## AlRu (CsCl type): solving for the pressure at a wanted density

Target: density of AlRu (CsCl type) equal to 8.148 g/cm³ within 0.020 g/cm³, varying pressure. Method r2SCAN, code unnamed. There are no runs outside 0, 2.5, 5 and 10 GPa, so intermediate settings cannot be checked.

A first run at 0 GPa yields 8.022 g/cm³.

The value so far is too low. Since pressure raises the density, the next setting to try is 2.5 GPa, which gives 8.111 g/cm³.

That step went the right way but not far enough, so next is 5 GPa: 8.197 g/cm³.

Between 2.5 GPa and 5 GPa there is no other available setting, and the target, 8.148 g/cm³, lies between their results without either one being within the tolerance. 2.5 GPa comes closest with 8.111 g/cm³. Interpolating linearly gives roughly 3.6 GPa for the target.